We want the maximum zone-centre phonon frequency without LO shift of HfTiO4 (I-4m2) to come to 679.9 cm⁻¹, within 0.6 cm⁻¹, and ask which strain along [001] under uniaxial stress achieves this. The answer comes from PET-OMAD-S calculations in UPET 0.3.1. We can carry out runs at -1, 0, +1 and +2 % and at no other settings.

At 0 %, the starting point, the result is 671.9 cm⁻¹.
Too low, then. One point says nothing about direction, so we add a run at +2 % and obtain 679.6 cm⁻¹.
This result lies within the tolerance, which completes the search.